# Tuning the mean nearest-neighbour distance of MgCl2 (single layer) by biaxial strain in its plane

To find the biaxial strain in its plane at which MgCl2 (single layer) had a mean nearest-neighbour distance of 2.4703 Å, within 0.0007 Å, a series of LDA calculations was run in GPAW 26.7.0. Runs were possible at -0.5, 0, +0.5 and +1 % and at no intermediate or further settings.

A first run was made at 0 % and gave 2.4657 Å. At this stage the result was too low. It is known that stretching a crystal usually moves its atoms apart, so the search moved to +0.5 %. There the value was 2.4704 Å. Since this fell within the tolerance, the search stopped after two runs. An interpolation between the runs placed exactly 2.4703 Å at about +0.489 %.